Using DD-PBE0 in the unnamed plane-wave code, we calculated the minimum direct gap for one candidate at a time in order to find which of 10 crystals that contain selenium reaches 0.71 eV within 0.09 eV. All calculations were carried out on structures relaxed beforehand with r2SCAN.

Below, the candidates are listed together with their previously known mean atomic mass.

| candidate | structure | mean atomic mass (u) |
|---|---|---|
| AlAuSe2 | I-42d | 95 |
| Al2Se2S | Imm2 | 49 |
| ZnBiAsSe | R3m | 107 |
| In2Se2S | Imm2 | 84 |
| AlCuSe2 | I-42d | 62 |
| AlGaSe5 | I-4 | 70 |
| ZnAlPSe | R3m | 51 |
| ZnAlSbSe | R3m | 73 |
| Ga2Se2S | Imm2 | 66 |
| ZnInAsSe | R3m | 84 |

Among crystals that contain selenium, earlier results show that a higher mean atomic mass generally goes with a smaller minimum direct gap. This trend guided the choice of candidates. For the first candidate, Ga2Se2S, the calculation gave 2.49 eV. With the result above the target, the search moved to AlAuSe2, whose mean atomic mass is higher at 95 u, and obtained 0.91 eV. Since the value was too high, ZnBiAsSe was calculated next, its mean atomic mass of 107 u being higher. The result was 0.69 eV. This crystal thus satisfies the target of 0.71 eV and concludes the search.